### Finding the share of Cl replaced by Br that brings KCl (CsCl type) to a chosen band gap

At which share of Cl replaced by Br does the band gap of KCl (CsCl type) reach 4.7 eV, within 0.1 eV? Calculations with PBEsol in Quantum ESPRESSO answer this. Each candidate setting must come from this list: 0, 25, 50, 75 and 100 %.

The first run, at 100 %, gives 4.0 eV.

No setting lies past the first one, and that first run gives a value that is too low. The search therefore turns to the remaining side and tries 50 %, which produces 4.3 eV.

That step helped but fell short, and the next run goes further, to 25 %, yielding 4.7 eV.

This one is within the tolerance, and the search finishes.

Every run mentioned so far appears in the table below, listed in the order it took place.

\begin{tabular}{lr}
\hline
share replaced (\%) & band gap (eV) \\
\hline
100 & 4.0 \\
50 & 4.3 \\
25 & 4.7 \\
\hline
\end{tabular}